Among 12 crystals that contain titanium, the aim was to find one with an effective hole mass of 0.769 mₑ within 0.050 mₑ. The effective hole mass was calculated for one candidate at a time with LDA in SIESTA 5.4.2. These calculations were performed on structures previously relaxed with r2SCAN. For each candidate, the band gap was already available from earlier calculations and is listed here.

| candidate | structure | band gap (eV) |
|---|---|---|
| ZrTiPb2O6 | P4mm | 1.691 |
| Zr3TiO8 | Pmm2 | 2.618 |
| TiSiO4 | I4_1md | 1.400 |
| Mg2TiSiO6 | R3 | 3.376 |
| TiSnPb2O6 | Fm-3m | 2.537 |
| ZrHfTi2O8 | P2 | 2.657 |
| Ti4NiPt3Ge4 | R3m | 0.820 |
| Ti3SnPb2O9 | P4/mmm | 1.299 |
| TiO2 | Pbca | 2.178 |
| TiSiC2 | P6_3mc | 0.956 |
| Y2Ti2O7 | C2/m | 3.816 |
| TiSiO4 | P-3m1 | 3.181 |

The choice was guided by earlier results for crystals that contain titanium, in which a larger band gap mostly went with a larger effective hole mass.

Starting with TiO2, we obtained 1.446 mₑ. As the last result was too high, the search moved to a smaller band gap and took Ti4NiPt3Ge4 (0.820 eV), giving 0.794 mₑ. This matched the target of 0.769 mₑ within the tolerance, so this crystal was the one being looked for.